The volume per atom of Li2ZrO3 (C2/c) is to be brought to 10.317 Å³, within 0.040 Å³, by choosing the biaxial strain in the (001) plane. The calculations use LAMMPS 22 Jul 2025 with rigid-ion Morse. Calculations can be done at -3, -1.5, 0, +1.5 and +3 % and at no other setting.

Starting at 0 %, the result is 10.096 Å³. It is known that stretching a crystal usually gives it more volume. With the current value too low, the search continues at +3 %, which yields 10.526 Å³.

A linear estimate from the last two runs puts the target at about +1.5 %. The nearest available setting, +1.5 %, gives 10.311 Å³. This is within the tolerance, and the search ends.